**Picking a crystal by its product of resistivity and mean free path among elemental crystals**

We search 11 elemental crystals for a product of resistivity and mean free path of 7.54 ×10⁻¹⁶ Ω m², within 0.20 ×10⁻¹⁶ Ω m², calculating one candidate after another with vdW-DF-C09 in SIESTA.

Here is the volume per atom of each candidate, as found in earlier calculations.

```
candidate    volume per atom (Å³)
Ir (fcc)                   14.184
In (Cmcm)                  26.650
Mg (hcp)                   22.528
Rh (fcc)                   13.602
Re (hcp)                   14.622
Pd (fcc)                   14.524
Li (hcp)                   20.349
In (R-3m)                  26.506
In (I4/mmm)                26.403
In (hcp)                   26.695
Pt (fcc)                   15.104
```

In earlier results for elemental crystals, the product of resistivity and mean free path was mostly larger where the volume per atom was larger. This tells us which candidate to try next.

The first calculation, for Pt, gives a product of resistivity and mean free path of 3.50 ×10⁻¹⁶ Ω m².

That is too low, so the next pick has a larger volume per atom: In (I4/mmm), at 26.403 Å³. It gives 7.46 ×10⁻¹⁶ Ω m².

That is close enough to 7.54 ×10⁻¹⁶ Ω m². This crystal is the answer, and the search took two runs.